# A target Young's modulus among crystals that contain tellurium

One candidate at a time, the Young's modulus of 14 crystals that contain tellurium is calculated with SevenNet-l3i5 in SevenNet until one comes to 25.58 GPa within 2.00 GPa. The table sets out the formation energy of every candidate, as known from earlier calculations.

```
candidate,structure,formation energy (eV/atom)
MnCdTe2,R3m,-0.2930
BiSbTe3,Cc,-0.0863
In2CdTe2Se2,C2,-0.4872
GaAuTe2,P4/mmm,-0.1300
Zn5Te2Se2S,R3m,-0.5990
Zn2Hg2TeSe2S,P3m1,-0.3726
Zn4TeSe2S,P-42m,-0.6543
LuTeF,R-3m,-2.5097
Si2Te3S,C2,-0.1818
Mg2Cd2TeSe3,Pmm2,-0.8571
Al2GaCd3Bi3Te3,Cm,-0.2049
Al3GaTeSeS2,P1,-0.5896
Bi8Te3SeO8,C2/m,-0.9249
Li2SnTeO6,R3,-1.5459
```

In crystals that contain tellurium, as earlier results show, a lower Young's modulus mostly accompanies a higher formation energy. The search uses this as a guide. Candidate one is Zn2Hg2TeSe2S: 39.36 GPa. The last result is too high, so a crystal with a higher formation energy comes next: Si2Te3S, at -0.1818 eV/atom. It gives 24.30 GPa. This crystal is the one sought, and the search ends.